The biaxial strain in the (001) plane at which NiSi (Pnma) reaches a target mean nearest-neighbour distance

This section looks at the mean nearest-neighbour distance of NiSi (Pnma). We look for the biaxial strain in the (001) plane where it equals 2.2852 Å, within 0.0010 Å. All runs use PBE in GPAW 26.7.0. Only the following settings are possible for the runs: -2, -1, 0, +1 and +2 %.

The first result, at +2 %, is 2.3036 Å. The value so far is too high. We know that stretching a crystal usually moves its atoms apart. So the next run used +1 %. It gave 2.2963 Å.

We moved in the right direction but did not reach the target. So we continue to 0 %. The result is 2.2895 Å. From the last two runs, a straight line puts the target near -0.6 %. We use -1 %, which is nearest. This gives 2.2824 Å. The search ends without a match. The target is 2.2852 Å. The results for -1 % and 0 % lie on either side of it, but neither is close enough. The best is -1 %, which gave 2.2824 Å. Linear interpolation puts the target at about -0.6 %.

Here are all the runs, from first to last.

```
strain (%)	mean nearest-neighbour distance (Å)
2	2.3036
1	2.2963
0	2.2895
-1	2.2824
```